Target electron affinity among films with (100) faces that contain oxygen

The aim is to find, among 10 films with (100) faces that contain oxygen, a crystal whose electron affinity is 4.4 eV within 0.1 eV. Each candidate is calculated in turn with PBE in CP2K 2026.2.

Earlier calculations provide the band gap for every candidate. The following table collects these values.

```
candidate        crystal structure    film  band gap (eV)
ZrO2(100)                 P4_2/mnm  12.3 Å          3.634
ScGaO3(100)                   C2/m  19.0 Å          3.345
Lu2Si3N4O3(100)            P-42_1m  11.4 Å          1.492
SrBiBrO2(100)                 Cmcm  11.7 Å          1.429
SiO2(100)                   rutile   4.2 Å          4.822
Sr2HfTiO6(100)                I4/m   8.5 Å          2.901
HfTiO4(100)                   P2_1  14.8 Å          2.378
TaInS2O2(100)                 Cmmm   6.8 Å          0.751
NbSi2BiO8(100)               I-4m2   3.4 Å          1.286
HfSiO4(100)                  I-4m2   7.5 Å          3.224
```

Among films with (100) faces that contain oxygen, a larger band gap mostly goes with a smaller electron affinity. This is known from earlier results. We use it to choose the next candidate.

The search starts with Lu2Si3N4O3(100), which gives 3.3 eV.

This result is too low, so the next candidate should have a smaller band gap. It is TaInS2O2(100), with a band gap of 0.751 eV, and gives 6.7 eV.

A linear estimate gives a band gap of about 1.252 eV. Among the remaining candidates, NbSi2BiO8(100) comes closest at 1.286 eV. It gives 5.5 eV.

From a straight line through the last two results, the target lies at a band gap of about 1.776 eV. The next candidate is SrBiBrO2(100), with 1.429 eV. Its result is 4.5 eV.

The result agrees with the target of 4.4 eV within the tolerance. This crystal is the one looked for.